To establish the pressure that gives AlHO2 (Pmn2_1) a density of 3.53 g/cm³, within 0.01 g/cm³, a series of PBE calculations is run in VASP 6.6.1. Calculations are available only at 0, 2.5, 5 and 10 GPa.

A first calculation at 10 GPa yields 3.63 g/cm³.

The value obtained so far is too high. Since pressure raises the density, the next setting is 5 GPa, which gives 3.54 g/cm³. With 3.54 g/cm³ at 5 GPa, the target is met. In total, two runs were needed.